A search was made for the biaxial strain in its plane that brought the band gap of GaSe (single layer) to 1.221 eV, within 0.040 eV, using calculations with PBEsol in Quantum ESPRESSO 7.5. No settings other than 0, +1, +2 and +4 % could be used for the runs.

At 0 %, the initial calculation yielded 2.102 eV. Because the opening run sat at an extreme of the range and its result exceeded the target, the search continued from the one side left open. Setting +1 % was tried next and yielded 1.870 eV. From a linear estimate based on the last two runs, the target was expected at about +3.8 %. The next run, at +4 %, gave 1.235 eV. This met the target of 1.221 eV within the tolerance, and no further runs were made.